Search for a specified density in crystals of space group I4/mmm

This section identifies which of 11 crystals of space group I4/mmm reaches a density of 5.46 g/cm³ to within 0.40 g/cm³. Each candidate is calculated in turn with MACE-MPA-0 in MACE.

For each candidate, the mean atomic mass is available in advance, as listed below.

```
candidate      mean atomic mass (u)
SrO2                           39.9
YPd2Ge2                        89.4
BaRu2As2                       97.9
Sn4PbTe4S                     122.5
Sr4Ti2NbSnO12                  42.5
ZrNb2N3                        53.2
YMnBi2                        140.5
SrSe2                          81.9
Pt2Mo                         162.0
W2MoN3                         84.3
Co2Pd                          74.8
```

For crystals of space group I4/mmm, earlier results indicate that the density is mostly higher where the mean atomic mass is higher. This trend guides the search.

As the first candidate, SrO2 has a density of 4.49 g/cm³.

Since the result falls short of the target, the next candidate has a higher mean atomic mass. This is ZrNb2N3 (53.2 u), which gives 7.66 g/cm³.

Linear estimation from the last two results points to a mean atomic mass of about 44.0 u. We take Sr4Ti2NbSnO12, whose mean atomic mass of 42.5 u is the closest available, and obtain 5.42 g/cm³.

This crystal is therefore the one sought, found after three runs.